This section searches 11 crystals that contain phosphorus for one with a density of 3.88 g/cm³ within 0.10 g/cm³. Each candidate's density is calculated in turn with PET-MAD-S 1.6, using UPET 0.3.1. The mean atomic mass is already known for every candidate and is listed below.

```
candidate,structure,mean atomic mass (u)
Na9SbP2,Immm,32.55
CaPb2SbP,P3m1,121.44
B4Sb3P,P-43m,54.94
AlGa3P4,P-43m,45.01
Al3AsPN,P3m1,33.47
KHfPBr2,P-6m2,81.67
AlB3As2P2,Cm,33.90
Al2GaIn3As3P3,Cm,65.49
AlSiP,R3m,28.68
Al6SbAs2P3,Pm,43.87
GaIn2B3P3N3,P31m,38.89
```

In earlier work on crystals that contain phosphorus, those with a higher mean atomic mass were mostly found to have a higher density. Candidates are picked with this in mind.

1. First to be calculated is KHfPBr2, with a density of 4.40 g/cm³.
2. With the value above the target, a candidate with a lower mean atomic mass is needed, and B4Sb3P (54.94 u) gives 5.63 g/cm³.
3. B4Sb3P does not follow the expected trend: its result is further from the target. The mean atomic mass alone is therefore not a reliable guide, and the search carries on. Since the result is above the target, AlSiP is chosen next for its lower mean atomic mass of 28.68 u. Its result is 2.32 g/cm³.
4. Linear estimate from the last two results: mean atomic mass about 41.06 u. Closest remaining candidate: GaIn2B3P3N3, at 38.89 u. Result: 4.91 g/cm³.
5. A straight line through the two most recent results gives an estimated mean atomic mass of 34.83 u for the target. AlB3As2P2, whose mean atomic mass of 33.90 u is the nearest available, gives 3.86 g/cm³.

With this the search is complete after five runs: this is the crystal required.